## Searching films that contain selenium for a target ionisation energy

The task is to find, among 10 films that contain selenium, a crystal with an ionisation energy of 6.155 eV, within 0.070 eV. Each candidate is calculated in turn with PBE in VASP 6.6.1.

For each candidate, the band gap is known from earlier calculations and appears below.

| candidate | crystal structure | film | band gap (eV) |
|---|---|---|---|
| SnSe2(110) | I-42d | 17.8 Å | 1.107 |
| Sn5Se3S2(11-20) | R-3m | 4.2 Å | 1.308 |
| Zr5Se2O8(001) | – | 14 Å, Se at the surface | 1.719 |
| Pb2TeSe(11-20) | R-3m | 9.0 Å | 1.047 |
| HgSe(11-20) | wurtzite | 4.4 Å | 1.382 |
| PbSe(001) | rock salt | 18.6 Å | 0.883 |
| Mg4Te3Se(11-20) | P3m1 | 4.5 Å | 2.929 |
| PdTeSe(11-20) | P3m1 | 3.9 Å | 0.415 |
| Pb5Se4S(010) | Immm | 6.2 Å | 1.279 |
| Cd3TeSeS(010) | Imm2 | 6.6 Å | 1.221 |

Earlier results for films that contain selenium show that those with a larger band gap mostly have a higher ionisation energy. We use this to guide the choice.

1. First up is Pb5Se4S(010). Its ionisation energy is 4.441 eV.
2. That is too low, so the next candidate should have a larger band gap: Zr5Se2O8(001), with 1.719 eV. It gives 6.222 eV.

This crystal is the one we were looking for, and the search stops here.